Goal: find, among 9 crystals of four elements, one with a longitudinal speed of sound of 5.189 km/s (±0.100 km/s). Each candidate is calculated in turn with MACE-MPA-0+D3(BJ) in MACE 0.3.16. Candidates and their known mean atomic mass:

```
candidate    structure  mean atomic mass (u)
HfGeN2O             Cm                    59
Sc2HfSiO7           Cm                    37
LuNbSi2O8        I-4m2                    38
ZnGa6SiN8           Pm                    39
CaSbAsO6          P312                    37
Li4GaIn3Se8        R3m                    67
AlGa3InN5         P2/m                    42
ScIn2Cu3O6        C2/m                    47
Ba2CuAgO3           Cm                    71
```

Going by past results for crystals of four elements, those with a higher mean atomic mass mostly show a lower longitudinal speed of sound, and the candidate is chosen accordingly. Starting with ZnGa6SiN8: 7.210 km/s. Too high. A higher mean atomic mass should help, so HfGeN2O (59 u) comes next and yields 4.720 km/s. Fell short. Next, ScIn2Cu3O6, whose mean atomic mass is lower at 47 u, gives 5.498 km/s. Short answer: no hit. If the results so far and the search rule hold, the wanted crystal should have its mean atomic mass between 47 u and 59 u, and the untried candidates all lie outside that range. Closest result: ScIn2Cu3O6 with 5.498 km/s.